We have 9 crystals that contain gallium. We want one with a refractive index of 2.45, give or take 0.04. Each candidate is calculated separately with PBEsol in Quantum ESPRESSO. The next table shows one known value per candidate. It is the band gap, taken from earlier calculations.

```json
[
  {"candidate": "ScAl2GaN4 (I-4)", "band gap (eV)": 3.065},
  {"candidate": "Al5GaAs6 (Pmm2)", "band gap (eV)": 1.315},
  {"candidate": "Ga2O3 (C2/m)", "band gap (eV)": 2.235},
  {"candidate": "Al2GaBN4 (Pmm2)", "band gap (eV)": 2.637},
  {"candidate": "Sc2GaInN4 (Pmm2)", "band gap (eV)": 1.566},
  {"candidate": "GaAl3N4 (P3m1)", "band gap (eV)": 3.278},
  {"candidate": "Al2Ga2AsP3 (Amm2)", "band gap (eV)": 1.214},
  {"candidate": "GaN (wurtzite)", "band gap (eV)": 1.923},
  {"candidate": "ScAlGa2N4 (P-42m)", "band gap (eV)": 2.527}
]
```

The band gap is a good guide here. For crystals that contain gallium, earlier results show that a larger band gap mostly means a lower refractive index. We choose candidates with this in mind.

The search starts at Sc2GaInN4. There the refractive index is 3.05.

The result is above what we want. We turn to ScAlGa2N4, which has a larger band gap of 2.527 eV. Its calculation gives 2.45.

Here we have found the crystal we were looking for. No more candidates need checking.